The task is to find the strain along [001] under uniaxial stress at which the band gap of PbS (rock salt) reaches 1.194 eV, within 0.004 eV. Calculations with GLLB-SC in GPAW 26.7.0 answer it. The geometries were not relaxed in these runs. They had been relaxed with r2SCAN before. Settings are fixed in advance. They are 0, +0.8, +1.6 and +2.4 %, and runs are possible at these only.

The first run is at +0.8 %. It gives 1.166 eV. The value is below the target. One run does not show which way to go. So a second run is made at 0 %, giving 1.133 eV. The last two runs define a straight line. It meets the target near +1.48 %. The run is made at +1.6 %, the nearest setting, and gives 1.193 eV. This is within the tolerance. The search ends.